# The density of KLaO2 (R-3m) as a function of pressure

The question considered here is the pressure at which KLaO2 (R-3m) attains a density of 4.95 g/cm³, with a tolerance of 0.02 g/cm³. Calculations with PBEsol, carried out in Quantum ESPRESSO, are used to answer it. Calculations are available only at 0, 2.5, 5 and 7.5 GPa.

The search begins at 0 GPa, where the result is 4.79 g/cm³. The value obtained so far is too low. Since pressure raises the density, the next setting is 5 GPa, which gives 5.11 g/cm³. A straight line through the two most recent results suggests the target near 2.5 GPa. The closest available setting is at 2.5 GPa, and there the value is 4.96 g/cm³. With this result inside the tolerance, the search is complete after three runs.